**Searching films that contain aluminium for a chosen band gap**

This search goes through 12 films that contain aluminium, calculating one band gap at a time with PBE in VASP, until one comes within 0.050 eV of 1.207 eV.

We start from the mean nearest-neighbour distance of each candidate, which earlier calculations have already provided:

| candidate | crystal structure | film | mean nearest-neighbour distance (Å) |
|---|---|---|---|
| Ta5Al4Ni6(110) | – | 11 Å, Al at the surface | 2.536 |
| AlCuNCl(11-20) | P3m1 | 8.1 Å | 1.983 |
| Al2Cd(100) | I4/mmm | 7.6 Å | 2.841 |
| Al3Ga2Sb4As(100) | Imm2 | 8.7 Å | 2.622 |
| Al3Sb2P(100) | I-4m2 | 4.2 Å | 2.486 |
| Al2GaAg2(001) | – | 10 Å, Ga at the surface | 2.700 |
| AlIn4SbP4(010) | Cm | 4.2 Å | 2.475 |
| AlGa2P2N(010) | Cm | 5.5 Å | 2.056 |
| ZnAl3(111) | Cu3Au type | 9.3 Å | 2.809 |
| AlP(110) | zinc blende | 5.8 Å | 2.353 |
| Al2Pt(110) | antifluorite | 12.6 Å | 2.537 |
| Al2InP3(010) | Imm2 | 12.0 Å | 2.392 |

Among films that contain aluminium, earlier results suggest that the band gap is mostly smaller when the mean nearest-neighbour distance is larger. The search makes use of this trend.

First, we calculate Al2Pt(110). The result is 0.000 eV. That is too low. Moving to a smaller mean nearest-neighbour distance, we take AlCuNCl(11-20), whose mean nearest-neighbour distance is 1.983 Å. Its result is 1.240 eV. Since this is close enough to 1.207 eV, we have found the crystal and stop here after two runs.